## Matching a required density within crystals of space group C2/m

The search covers 8 crystals of space group C2/m. Target: a density of 5.321 g/cm³, tolerance 0.300 g/cm³. Each candidate is calculated separately with PET-MAD-S 1.6 in UPET. For guidance, the already known mean atomic mass of the candidates is tabulated below.

```
candidate  mean atomic mass (u)
WMo3N4                       66
NiCu4                        63
Hf4CdPt                     170
Y2ScAl3N6                    32
Ta2I                        163
HfTiSi4                      56
TaAlO4                       45
InAlN2                       42
```

For crystals of space group C2/m, earlier results show that those with a higher mean atomic mass mostly have a higher density. The next candidate is chosen on this basis.

The search starts with NiCu4, which gives 9.274 g/cm³. Since the value exceeds the target, InAlN2 is chosen next for its lower mean atomic mass of 42 u. Result: 6.672 g/cm³. The result is above the target, so the next candidate has a lower mean atomic mass: Y2ScAl3N6, at 32 u. It gives 4.934 g/cm³. The mean atomic mass window set by the results and the search rule, 32 u to 42 u, contains no untried candidate, so the search ends without a match. The closest result was for Y2ScAl3N6, which gave 4.934 g/cm³.